### Finding the share of Ca replaced by Mg at which Ca3WO6 (P2_1/c) reaches a given volume per atom

Runs with PBEsol in VASP 6.6.1 were made to find the share of Ca replaced by Mg at which Ca3WO6 (P2_1/c) had a volume per atom of 12.82 Å³, within 0.10 Å³. The set of settings at which runs could be made was restricted to 0, 33.3, 66.7, 83.3 and 100 %.

Starting at 66.7 %, the calculated value was 11.46 Å³.
The result was too low. With only one point, the direction was unknown, so 0 % was tried next, and it gave 12.76 Å³.
This met the tolerance, and no further runs were needed. In total, two runs were made.